Among 11 crystals that contain zirconium, we want one whose density of states near the Fermi level is 0.55 states/eV per atom, within 0.03 states/eV per atom. The density of states near the Fermi level is calculated for each candidate in turn, with PBEsol in GPAW. The mean nearest-neighbour distance for each candidate is already known from earlier calculations:

| candidate | structure | mean nearest-neighbour distance (Å) |
|---|---|---|
| Zr2HF | P-4m2 | 2.0476 |
| ZrSiS4 | R-3m | 2.4441 |
| Zr2HfTiSi4 | Pmm2 | 2.6632 |
| BaLu2Zr | P-6m2 | 3.2612 |
| Cs2ZrHfBr6 | P-3m1 | 2.9219 |
| Zr4AlIn | P-6m2 | 2.8530 |
| ZrTaCo4Si4 | C2/m | 2.3260 |
| ZrAlNi | P-62m | 2.5601 |
| ZrHfC2 | R-3m | 2.3168 |
| BaZrNbPbO6 | F-43m | 2.1973 |
| ZrVSi2 | Pmmm | 2.6380 |

For crystals that contain zirconium, earlier results point to a trend: the mean nearest-neighbour distance and the density of states near the Fermi level mostly rise together. So a larger mean nearest-neighbour distance suggests a higher density of states near the Fermi level, and we pick accordingly. Starting with Zr2HfTiSi4, we get a density of states near the Fermi level of 0.42 states/eV per atom. We fell short, so the next pick has a larger mean nearest-neighbour distance. That is Cs2ZrHfBr6, with 2.9219 Å, giving 0.57 states/eV per atom. This crystal fits the requirement, which wraps up the search after two runs.